A search was made for the strain along [111] under uniaxial stress at which the density of Cu (fcc) equals 8.91 g/cm³ to within 0.01 g/cm³, using PET-OMat-S as implemented in UPET 0.3.1. Calculations are available only at 0, +1, +2 and +3 %, so the search is confined to these settings.

At 0 %, the initial run yields 8.96 g/cm³. Because stretching a crystal usually lowers its density, a result that is too high points to the side of the range where +2 % lies, and the run at that setting gave 8.87 g/cm³.

The straight line connecting the two latest results crosses the target at about +1.1 %, and the nearest available choice, +1 %, gives 8.91 g/cm³. That result falls within the tolerance, which brought the search to an end.